The target is a volume per atom of 15.94 Å³ for Si3Ge2SnC2 (Amm2), with a tolerance of 0.04 Å³. The setting varied is the pressure. Each run uses PBEsol in VASP 6.6.1. Only the settings 0, 1.5, 3 and 6 GPa were available for the runs.

A first calculation at 0 GPa returns 16.29 Å³. The result so far is too high. It is known that pressure lowers the volume per atom. The next run therefore uses 3 GPa. It gives 15.85 Å³. The runs at 0 GPa and 3 GPa lie on opposite sides of the target. The next setting, 1.5 GPa, lies between them. It yields 16.07 Å³. The settings 1.5 GPa and 3 GPa are neighbours, and their results bracket the target of 15.94 Å³. Both results miss the tolerance. The closest result, 15.85 Å³, comes from 3 GPa. Interpolating linearly between the two gives an estimate of about 2.4 GPa.